This search covers 11 crystals that contain silicon. The target is a minimum direct gap of 6.122 eV, within 0.200 eV. SCAN calculations in VASP are run for one candidate at a time. Before these calculations, all structures had been relaxed with PBE.

For every candidate, the mean atomic mass is known in advance. It is listed below.

| candidate | mean atomic mass (u) |
|---|---|
| Si2GeSnO8 (P2/m) | 31.29 |
| SiC (P-6m2) | 20.05 |
| Ti2Si3C5 (P3m1) | 24.00 |
| HfSiGe2O8 (Pmmm) | 39.99 |
| SiO2 (Pna2_1) | 20.03 |
| FeSi (P2_13) | 41.97 |
| Si7SnC8 (Pm) | 25.71 |
| ZrSiO4 (F-43m) | 30.55 |
| Si3N4 (Fd-3m) | 20.04 |
| TiSiO4 (F-43m) | 23.32 |
| Si4SnC5 (R3m) | 29.11 |

Within crystals that contain silicon, the mean atomic masses and minimum direct gaps from earlier results mostly move in opposite directions. A higher mean atomic mass thus points to a smaller minimum direct gap. This guides which candidate is tried next.

The calculation for HfSiGe2O8 comes first. It yields 1.960 eV. The value is below the target. The next candidate needs a lower mean atomic mass. TiSiO4 has 23.32 u and gives 4.694 eV. This is too low. A crystal with a lower mean atomic mass is next: Si3N4, with 20.04 u. It gives 3.941 eV. For Si3N4, the result went the wrong way. The mean atomic mass alone does not determine the outcome. Since the value is too low, the next candidate has a lower mean atomic mass. That is SiO2, with 20.03 u. Its result is 6.187 eV. The tolerance is met by this crystal. The search took four runs in total.